# Selection of a crystal by change in volume per atom from indium-doped crystals

Calculations with MACE-MPA-0+D3(BJ) in MACE are made for one candidate at a time, to find which of 11 indium-doped crystals has a change in volume per atom of 3.2 % within 0.1 %. The table below lists the distance to the site's neighbours of the candidates as known from earlier calculations.

```
candidate	crystal structure	defect	mean distance to neighbours (Å)
HgZnTe2	R3m	In-doped, cell of 28 atoms	2.855
W2Mo2Se3S5	Cm	In-doped, cell of 24 atoms	2.599
ZrSe2	CdI2 type	In-doped, cell of 27 atoms	2.782
MgZn2O3	R3	In-doped, cell of 24 atoms	2.096
GeSnS4	P3m1	In-doped, cell of 24 atoms	2.586
SiGe	R-3m	In-doped, cell of 28 atoms	2.567
MgZn3Se2S2	P3m1	In-doped, cell of 32 atoms	2.586
WMoTeSe3	P3m1	In-doped, cell of 24 atoms	2.803
Si3Ge3N8	P-6	In-doped, cell of 28 atoms	2.058
Si3N4	I-43d	In-doped, cell of 28 atoms	2.080
ZrHfSnSe6	P3m1	In-doped, cell of 36 atoms	2.768
```

The choice is guided by earlier results for indium-doped crystals, in which those with a larger distance to the site's neighbours mostly have a smaller change in volume per atom.

As the first candidate, In-doped ZrHfSnSe6 is calculated, and its change in volume per atom comes out as 0.9 %. The value lies below the target. The next candidate, In-doped MgZn2O3, has a smaller distance to the site's neighbours (2.096 Å) and yields 3.1 %. The crystal sought is thus found after two runs.